This section searches 14 crystals of three elements for an electronic permittivity of 8.203, with a tolerance of 0.200. The electronic permittivity is calculated for each candidate in turn, with r2SCAN in the unnamed plane-wave code. The following values of band gap come from earlier calculations on the candidates.

| candidate | band gap (eV) |
|---|---|
| AlGa5N6 (P3m1) | 2.61 |
| Li5NCl2 (R-3m) | 2.55 |
| Si3SnO8 (C2/m) | 4.32 |
| ZrSi7C8 (Pm) | 1.91 |
| GaAlP2 (P-4m2) | 1.88 |
| Cs2ZrBr6 (Fm-3m) | 3.17 |
| ZrHfO4 (I-4m2) | 4.64 |
| B2AsP (Cm) | 1.24 |
| Mg2SnS3 (Immm) | 1.27 |
| CsNaSe (half-Heusler) | 1.97 |
| RbNbO3 (P4mm) | 2.10 |
| AlGaTe5 (I-4) | 1.52 |
| NaH2N (Fddd) | 2.40 |
| CsCdBr3 (P6_3/mmc) | 3.59 |

The choice is guided by a trend seen in earlier results for crystals of three elements: those with a larger band gap mostly show a lower electronic permittivity.

Starting with CsCdBr3, the electronic permittivity comes out at 3.182. That is too low, so a crystal with a smaller band gap comes next: GaAlP2, whose band gap is 1.88 eV. It gives 8.330. With this result the target is met, and the search among the crystals is complete.